Searching crystals that contain hafnium for a chosen band gap

Among 11 crystals that contain hafnium, we search for one whose band gap equals 0.489 eV to within 0.090 eV. Each candidate is calculated in turn with revTPSS in VASP 6.6.1. Structural relaxation had been carried out beforehand with PBEsol, and these structures were used without change.

The known mean atomic mass of each candidate is shown below.

```
candidate  structure  mean atomic mass (u)
Hf2NiCu         Amm2                 119.8
ZrHfRe2W2       Imm2                 168.3
ZrHfS4          Pmmn                  66.3
HfFe2PbO6        R32                  59.3
ZrHfN2         P-6m2                  74.4
SrHfAl2O6     P4/mmm                  41.6
SrHfI2         P-3m1                 130.0
HfSi2SnO8       Immm                  40.1
HfTiS4          Pmmn                  59.1
Zr3HfSe8       P-4m2                  90.3
Zr3HfS8        P-4m2                  59.1
```

Among crystals that contain hafnium, a higher mean atomic mass has mostly gone together with a smaller band gap in earlier results, and the search makes use of this. We begin with SrHfI2, for which the calculation gives 0.000 eV. As the value is too low, the next candidate should have a lower mean atomic mass. For Hf2NiCu, with 119.8 u, the calculation gives 0.000 eV. Since the value is too low, we move to a crystal with a lower mean atomic mass, namely Zr3HfSe8 at 90.3 u. Its result is 0.382 eV. The last two results, joined by a straight line, point to a mean atomic mass of about 82.0 u. We take ZrHfN2, whose mean atomic mass of 74.4 u is closest, and obtain 0.000 eV. The value for ZrHfN2 went away from the target rather than toward it. Clearly the mean atomic mass is not the whole story, and the search continues. Being below the target, this result leads us to HfTiS4, which has a lower mean atomic mass of 59.1 u. The calculation returns 0.551 eV. The search thus ends with this crystal, which matches the target of 0.489 eV within the tolerance. In total it took five runs.